Searching crystals of space group I-42d for a wanted mean nearest-neighbour distance

Problem: which of 10 crystals of space group I-42d has a mean nearest-neighbour distance of 2.669 Å, to within 0.020 Å? We calculate the mean nearest-neighbour distance with r2SCAN in the unnamed code, one candidate at a time.

The mean atomic mass is already known for every candidate and is listed below.

```
candidate   mean atomic mass (u)
ScCuTe2                     90.9
NaAlTe2                     76.3
BeSnAs2                     69.4
CdSiBi2                    139.6
HgZnTe2                    130.3
GaAlSb2                     85.1
CO2                         14.7
Hf2InPt2Sb                 164.0
AlCuSe2                     62.1
CaLa2Te4                   118.3
```

Among crystals of space group I-42d, a higher mean atomic mass has so far mostly gone with a larger mean nearest-neighbour distance. This guides the choice of the next candidate. The first calculation, for HgZnTe2, gives 2.699 Å. The value exceeds the target, so CaLa2Te4, with a lower mean atomic mass of 118.3 u, comes next and gives 3.216 Å. Against the expected trend, CaLa2Te4 takes us further from the target. The mean atomic mass alone does not decide the outcome, and we go on. Being too high, the result calls for a lower mean atomic mass. BeSnAs2, with 69.4 u, gives 2.363 Å. The linear estimate through the last two points is a mean atomic mass of about 86.9 u. We calculate GaAlSb2, whose mean atomic mass of 85.1 u is closest, and get 2.662 Å. After four runs, GaAlSb2 gives 2.662 Å and meets the target, so we stop.